Using SCAN in VASP 6.6.1, the density is calculated for candidates from a set of 15 crystals that contain iron, one after another, until one reaches 5.26 g/cm³ within 0.20 g/cm³.

The table lists each candidate together with its mean atomic mass, which is already known.

<table>
<tr><th>candidate</th><th>structure</th><th>mean atomic mass (u)</th></tr>
<tr><td>Sc2Hf4FeSb2</td><td>Amm2</td><td>122.58</td></tr>
<tr><td>ZnFeCoSi</td><td>F-43m</td><td>52.06</td></tr>
<tr><td>V6FeAu</td><td>Pm-3</td><td>69.81</td></tr>
<tr><td>FeSi2</td><td>P4/mmm</td><td>37.34</td></tr>
<tr><td>FeNi</td><td>P4/mmm</td><td>57.27</td></tr>
<tr><td>Fe2CoNi4Pd</td><td>Pmmm</td><td>63.98</td></tr>
<tr><td>AlFeAsN</td><td>P3m1</td><td>42.94</td></tr>
<tr><td>MnFeNi9Pt</td><td>P4mm</td><td>69.51</td></tr>
<tr><td>VGaFe2</td><td>Heusler</td><td>58.09</td></tr>
<tr><td>MnFeCoNi9</td><td>P4mm</td><td>58.16</td></tr>
<tr><td>FeCo3</td><td>P4/mmm</td><td>58.16</td></tr>
<tr><td>BaFe2As2</td><td>I4/mmm</td><td>79.77</td></tr>
<tr><td>FeRh</td><td>CsCl type</td><td>79.38</td></tr>
<tr><td>ScHf5FeSb2</td><td>Amm2</td><td>137.42</td></tr>
<tr><td>FeRuSi4</td><td>P4/mmm</td><td>44.88</td></tr>
</table>

Among crystals that contain iron, a higher mean atomic mass has mostly gone with a higher density in earlier results, and the search makes use of this.

The search begins with ZnFeCoSi, and the calculation gives 7.38 g/cm³. This is too high, so the next candidate should have a lower mean atomic mass: FeSi2, with 37.34 u. It gives 5.13 g/cm³. That result is within the tolerance, so this is the crystal that was sought.